The 15 crystals that contain gallium are searched for a band gap of 0.681 eV, within 0.080 eV, by calculating one candidate at a time with LDA in GPAW. The crystal structures were relaxed beforehand with r2SCAN.

Each candidate's mean atomic mass is known beforehand and listed below.

```
candidate,structure,mean atomic mass (u)
AlGa3B2N6,Cm,28
BaGa2SnO6,P4/mmm,49
Al5GaSb6,Cm,78
GaIn7Sb8,P-4m2,115
GaAlAs2,Pmn2_1,62
VGaO4,P2/c,31
Al3Ga2InN6,Pm,35
Ga5InP6,Cm,54
Ga5InP6,P3m1,54
GaAlP2,Cm,40
Ga2InAsP2,Cm,65
AlGa2AsP2,C222_1,51
GaInSbP3,P3m1,67
AlGaIn2Se4,I222,80
GaCuHg2Te4,I-4,131
```

Among crystals that contain gallium, those with a higher mean atomic mass have mostly had a smaller band gap in earlier results, and the choice of candidates follows this.

AlGa2AsP2 comes first and gives 1.373 eV. Too high, hence a higher mean atomic mass. AlGaIn2Se4, at 80 u, gives 0.000 eV. To bring the value up, Ga5InP6 (Cm) with a lower mean atomic mass (54 u) is calculated next: 1.151 eV. A straight line through the last two points calls for a mean atomic mass of about 65 u. Ga2InAsP2, whose mean atomic mass is 65 u, comes nearest and gives 0.660 eV. The value falls inside the tolerance, so the search stops with this crystal.